Task: find the pressure at which Rh2S3 (R-3c) has a lattice parameter a of 5.96 Å, within 0.01 Å. The runs use r2SCAN in GPAW. The available settings are 0, 1.5, 3 and 6 GPa, and no others.

First run: 0 GPa. Result: 5.99 Å.
The result is too high. Recall that pressure usually shortens the lattice parameters. We therefore try 1.5 GPa and get 5.98 Å.
This moved toward the target, but not far enough. The next run is at 6 GPa. It gives 5.93 Å.
A linear estimate from the last two runs gives about 3.3 GPa. The closest setting we can use is 3 GPa. The result is 5.96 Å.
The result is close enough to 5.96 Å. The search ends after four runs.